Antimony-doped crystals that contain nitrogen: search by change in volume per atom

We search 10 antimony-doped crystals that contain nitrogen for a change in volume per atom of 2.35 % within 0.10 %, running SevenNet-0 in SevenNet 0.13.0 for one candidate after another. Known values of distance to the site's neighbours from earlier calculations are collected here for all candidates.

| candidate | crystal structure | defect | mean distance to neighbours (Å) |
|---|---|---|---|
| Si3Ge3N8 | P-6 | Sb-doped, cell of 28 atoms | 2.01 |
| Li5GaTeN2 | P4/mmm | Sb-doped, cell of 36 atoms | 2.89 |
| Si3N4 | P6_3/m | Sb-doped, cell of 28 atoms | 1.99 |
| TaWN2 | Pmm2 | Sb-doped, cell of 32 atoms | 2.54 |
| W2MoN3 | P3m1 | Sb-doped, cell of 48 atoms | 2.20 |
| SiGeN2O | Cm | Sb-doped, cell of 30 atoms | 2.02 |
| SiGe5N8 | Pm | Sb-doped, cell of 28 atoms | 2.02 |
| WN | P6_3/mmc | Sb-doped, cell of 32 atoms | 2.46 |
| ZrN | rock salt | Sb-doped, cell of 32 atoms | 2.50 |
| Zr2SN2 | P6_3/mmc | Sb-doped, cell of 40 atoms | 3.09 |

For antimony-doped crystals that contain nitrogen, earlier results link a larger distance to the site's neighbours to a smaller change in volume per atom in most cases. This trend guides which candidate is tried next. First, Sb-doped SiGeN2O is calculated, giving a change in volume per atom of 4.51 %. That is too high, so a crystal with a larger distance to the site's neighbours comes next: Sb-doped TaWN2, with a distance to the site's neighbours of 2.54 Å. It gives 2.36 %. The search therefore ends here, with this crystal as the one sought.